How to find the pressure that gives HfAl2PbO6 (I-42m) a wanted lattice parameter a

Our question is simple to state: what pressure brings the lattice parameter a of HfAl2PbO6 (I-42m) to 5.12 Å, to within 0.01 Å? Calculations with PBEsol in VASP 6.6.1 will tell us. Runs are available at 0, 5, 10 and 20 GPa and at no other settings.

Our starting point is 0 GPa, which gives 5.21 Å.

The value so far is too high. We know that pressure usually shortens the lattice parameters, so the next setting to try is 5 GPa. It gives 5.16 Å.

A straight line through the last two runs reaches the target at about 9.0 GPa. The nearest available setting is 10 GPa, which gives 5.11 Å.

This lies within the tolerance, so we are done.

The runs described so far are summarised below, in the order in which they were done.

| pressure (GPa) | a (Å) |
|---|---|
| 0 | 5.21 |
| 5 | 5.16 |
| 10 | 5.11 |